Looking through crystals with the rock-salt structure for a target lattice parameter a

Which of 10 crystals with the rock-salt structure has a lattice parameter a of 6.463 Å, within 0.090 Å? We calculate the lattice parameter a with PBEsol+D3(BJ) in the unnamed code, one candidate at a time. We already have the mean atomic mass for all candidates, as listed below.

```
candidate  mean atomic mass (u)
TiC                       29.94
BaS                       84.70
CoO                       37.47
SnAs                      96.82
LaBi                     173.94
NiO                       37.35
KBr                       59.50
CdO                       64.20
HfN                       96.25
SnSe                      98.84
```

In earlier results for crystals with the rock-salt structure, the mean atomic mass and the lattice parameter a mostly rise together, so a higher mean atomic mass points to a larger lattice parameter a. This guides the choice. For CoO, the first candidate, the calculated lattice parameter a is 4.252 Å. Since the result is below the target, we look for a higher mean atomic mass. SnSe, at 98.84 u, gives 5.872 Å. Too low. The next choice is LaBi, with a higher mean atomic mass of 173.94 u, and it yields 6.465 Å. The search ends with LaBi, whose value of 6.465 Å meets the target.